We searched 9 crystals that contain bismuth for an elastic constant C33 of 41 GPa (tolerance 4 GPa), calculating one candidate after another with PBEsol in the unnamed plane-wave code. The table gives the mean nearest-neighbour distance of each candidate, taken from earlier calculations.

```
candidate           mean nearest-neighbour distance (Å)
LaBi2ClO4 (P4/mmm)                                2.414
MgGeBi2 (I-42d)                                   2.775
ScAlBi2O6 (P-6m2)                                 2.044
SrBi2O6 (P-31m)                                   2.167
Al4Bi3Sb (I4mm)                                   2.807
Zr4Bi4C (I4/mmm)                                  2.681
Li3BiTe3 (R3c)                                    2.755
RbBiO2 (R-3m)                                     2.545
Sr2Ca2BiSbO (I4mm)                                2.757
```

Among earlier results for crystals that contain bismuth, those with a larger mean nearest-neighbour distance mostly have a lower elastic constant C33, which guides the choice here.

We began with Sr2Ca2BiSbO, which gives 82 GPa. That is too high, so next is a crystal with a larger mean nearest-neighbour distance: Al4Bi3Sb, at 2.807 Å. It gives 23 GPa. Linearly, the target should lie at a mean nearest-neighbour distance of about 2.792 Å. The nearest remaining crystal is MgGeBi2 (2.775 Å), which gives 43 GPa. This meets the target of 41 GPa, so it is the crystal in question.